Screening crystals of space group C2/m by Debye temperature

Using PET-OMat-S in UPET, we search 10 crystals of space group C2/m for one with a Debye temperature of 338.00 K, allowing a deviation of 20.00 K. Candidates are calculated one at a time.

The table below collects the volume per atom of the candidates, taken from earlier calculations.

```
candidate  volume per atom (Å³)
WMoSi2Ge2                 14.48
Al2PtRh                   14.75
ZnCd2C3N6                 12.78
CoCuAu2                   15.04
Ti3V3C2N4                  9.38
W3Mo2Si10                 13.63
Ag2SnPbS4                 21.51
Co3Ru                     11.63
Al3Rh2Ir                  13.58
Pb7Te2S5                  29.36
```

For crystals of space group C2/m, a larger volume per atom has mostly gone together with a lower Debye temperature in earlier results, and this helps us decide which candidate to try.

First, we calculate Al3Rh2Ir. The result is 432.27 K. The value lies above the target. We therefore choose a crystal with a larger volume per atom, namely CoCuAu2 (15.04 Å³), which gives 206.47 K. Drawing a straight line through the previous two points, the target should be near a volume per atom of 14.19 Å³. The nearest remaining candidate is WMoSi2Ge2, at 14.48 Å³, which gives 520.42 K. Too high. The next choice is Al2PtRh, with a larger volume per atom of 14.75 Å³, and it yields 319.99 K. This result meets the tolerance, so this crystal is the one we wanted.